Exercise: at which strain along [001] under uniaxial stress does the mean nearest-neighbour distance of Fe3C (Pnma) reach 1.9779 Å, within 0.0008 Å? We answer this with SevenNet-0 calculations in SevenNet 0.13.0. Consider only -2, -1, 0, +1 and +2 %, since runs at any other setting are not possible here.

The run at 0 % returns 1.9749 Å. The value so far is too low. Since stretching a crystal usually moves its atoms apart, the next setting is +2 %. It gives 1.9815 Å. A straight line through the last two runs reaches the target at about +0.9 %. The nearest available setting is +1 %, which gives 1.9781 Å. This meets the target of 1.9779 Å within the tolerance. The search ends after three runs.